We want the maximum zone-centre phonon frequency without LO shift of LiSbSe2 (single layer) to come to 288.1 cm⁻¹, within 0.8 cm⁻¹, by changing the biaxial strain in its plane. Calculations with PBEsol in Quantum ESPRESSO show when it does. Only the settings -1, 0, +1 and +2 % are available for runs.

At 0 %, the first result is 277.4 cm⁻¹. We are too low, and a single run says nothing about the direction. So we also run at +2 %, which gives 288.2 cm⁻¹. This meets the target within the tolerance, and the search ends. For exactly 288.1 cm⁻¹, interpolation between the runs gives about +1.98 %.